**Screening of crystals of two elements for a given density**

We looked for a density of 4.242 g/cm³, within 0.300 g/cm³, among 10 crystals of two elements. One candidate at a time was calculated with rVV10 in VASP. The table below gives the known mean atomic mass for each candidate.

| candidate | structure | mean atomic mass (u) |
|---|---|---|
| FePt2 | P-3m1 | 149 |
| Se2C | rutile | 57 |
| NiCl2 | P4/mmm | 43 |
| RuO2 | Pa-3 | 44 |
| ZnO | P4/nmm | 41 |
| VAl | WC type | 39 |
| ZrS2 | CdI2 type | 52 |
| SiGe2 | I-4m2 | 58 |
| WO2 | P6_3/mmc | 72 |
| InN | zinc blende | 64 |

For crystals of two elements, earlier results indicate that the density is mostly higher where the mean atomic mass is higher. The choice of candidates follows this trend.

1. InN was calculated first and gave a density of 6.536 g/cm³.
2. To lower the result, the next candidate needed a lower mean atomic mass. NiCl2, with 43 u, gave 3.045 g/cm³.
3. A straight line through the last two results puts the target at a mean atomic mass of about 50 u. Of the remaining candidates, ZrS2 comes nearest, at 52 u, and it gave 3.728 g/cm³.
4. Drawing a straight line through the last two results gives a mean atomic mass of about 59 u for the target. We chose SiGe2, at 58 u, and obtained 4.118 g/cm³.

It is therefore the crystal that was looked for. The search required four runs.